Search for a given ionisation energy among films that contain phosphorus

For 12 films that contain phosphorus, the ionisation energy is calculated successively with PBE in GPAW until one is found with a value of 5.54 eV, within 0.05 eV. Structural relaxation preceded these calculations and was performed with LDA. Previous calculations have established the band gap of each candidate, and these values are summarized in the table.

| candidate | crystal structure | film | band gap (eV) |
|---|---|---|---|
| Ga3AsP2(11-20) | P3m1 | 3.9 Å | 1.754 |
| GaP(10-10) | wurtzite | 6.6 Å | 1.464 |
| InP(110) | – | 12 Å, P at the surface | 1.195 |
| Ga2SbP(11-20) | – | 8 Å, Sb at the surface | 0.878 |
| In3SbP2(110) | – | 12 Å, Sb at the surface | 0.417 |
| Si15P2N18(0001) | – | 7 Å, P at the surface | 1.479 |
| GaPO4(110) | C222_1 | 14.5 Å | 4.324 |
| AlInAsP(11-20) | R3m | 10.1 Å | 0.878 |
| Al4As3P(10-10) | – | 14 Å, P at the surface | 1.585 |
| ZnSnP2(110) | I-42d | 3.9 Å | 1.171 |
| Ga4BiSbP2(11-20) | – | 8 Å, Bi at the surface | 0.834 |
| Ga3As2P(10-10) | – | 10 Å, P at the surface | 1.307 |

Among films that contain phosphorus, previous calculations indicate that a larger band gap generally accompanies a higher ionisation energy. The search is directed accordingly. The search begins with Al4As3P(10-10), for which the calculation gives 5.35 eV. This result is too low, so a crystal with a larger band gap is taken next: Ga3AsP2(11-20), whose band gap is 1.754 eV. It gives 5.44 eV. Because this value is below the target, the next calculation concerns GaPO4(110), whose band gap is larger, at 4.324 eV. It returns 8.26 eV. Taken together with the guiding rule, the results place the band gap of the desired crystal between 1.754 eV and 4.324 eV, in keeping with the target of 5.54 eV. No candidate yet to be examined has a band gap in this range, and the search therefore concluded without a result. Of the crystals computed, Ga3AsP2(11-20) came closest, with 5.44 eV.